The question is at what strain along [1-100] under uniaxial stress the uniaxial stress of AlGa5P6 (P3m1) reaches 0.614 GPa, to within 0.100 GPa. It is answered by calculations with PBE in VASP. Only -1, -0.5, +0.5 and +1 % are on offer as run settings.

First run at -0.5 %: -0.645 GPa. Because more stretching needs more tensile stress, and the current value is too low, +0.5 % is the setting to try next. It gives 0.677 GPa.

This meets the target of 0.614 GPa to within the tolerance, and the search ends. Exactly 0.614 GPa would fall at about +0.452 %, interpolating between the runs.